# Finding a match for a given maximum zone-centre phonon frequency without LO shift in crystals that contain niobium

Task: find which of 9 crystals that contain niobium has a maximum zone-centre phonon frequency without LO shift of 652 cm⁻¹, within 20 cm⁻¹. The maximum zone-centre phonon frequency without LO shift is calculated for one candidate at a time, with MACE-MPA-0 in MACE. The table lists the known mean atomic mass of each candidate.

| candidate | mean atomic mass (u) |
|---|---|
| TaNbRu2 (Pmmm) | 119.00 |
| Nb6InSi (Pm-3) | 87.54 |
| NbMnP2 (P-3m1) | 52.45 |
| LiZrNbCu (Pmm2) | 63.65 |
| NbSi2GeO8 (Pm) | 29.14 |
| Nb2RuN3 (P-3m1) | 54.82 |
| Nb2CuSi2 (Immm) | 61.11 |
| Ti2NbMoO8 (C222) | 34.38 |
| Zr2HfNbO8 (Pmm2) | 48.49 |

For crystals that contain niobium, earlier results show a trend: those with a higher mean atomic mass mostly have a lower maximum zone-centre phonon frequency without LO shift. The search uses this.

TaNbRu2 is calculated first and gives 209 cm⁻¹.

Too low, so we look for a lower mean atomic mass. LiZrNbCu has 63.65 u. It gives 399 cm⁻¹.

Too low. Next is a crystal with a lower mean atomic mass: NbSi2GeO8, at 29.14 u. It gives 849 cm⁻¹.

A straight line through the last two results puts the target at a mean atomic mass of about 44.25 u. Of those left, Zr2HfNbO8 comes nearest (48.49 u). It gives 646 cm⁻¹.

That matches the target of 652 cm⁻¹. This is the crystal sought.